# Screening the electron affinity of films that contain mercury

Which of 14 films that contain mercury reaches an electron affinity of 3.58 eV, to within 0.03 eV? Candidates are calculated in turn with r2SCAN in GPAW.

The following table collects the band gap of each candidate from earlier calculations.

| candidate | crystal structure | film | band gap (eV) |
|---|---|---|---|
| HgZnTe2(11-20) | R3m | 11.1 Å | 1.269 |
| Hg2TeS(11-20) | R3m | 8.8 Å | 1.035 |
| ZnBeHgTe3(010) | Cm | 6.4 Å | 1.874 |
| ZnHgTeSe(11-20) | P3m1 | 4.3 Å | 2.310 |
| ZnHgSeS(11-20) | R3m | 6.0 Å | 1.763 |
| Zn5HgTe6(010) | Cm | 6.5 Å | 1.863 |
| HgP4(010) | P2_1/c | 13.0 Å | 0.686 |
| ZnHgS2(11-20) | R3m | 7.9 Å | 1.771 |
| MgHg2Te3(100) | I-4m2 | 9.2 Å | 1.365 |
| HgCdTe2(11-20) | P3m1 | 9.2 Å | 1.514 |
| ZnHgSe2(11-20) | P3m1 | 8.3 Å | 1.601 |
| HgS(110) | zinc blende | 10.4 Å | 0.814 |
| CdHgTeS(11-20) | P3m1 | 4.4 Å | 2.162 |
| CdHg2Te3(11-20) | P3m1 | 9.2 Å | 1.212 |

Within films that contain mercury, those with a larger band gap have mostly shown a smaller electron affinity in earlier results, and the selection follows this rule. Calculation starts with CdHgTeS(11-20), whose electron affinity comes out at 3.66 eV. The next candidate, ZnHgTeSe(11-20), has a larger band gap of 2.310 eV, chosen because the last result was too high. Its result is 3.57 eV. This crystal meets the target of 3.58 eV, so the search ends after two runs.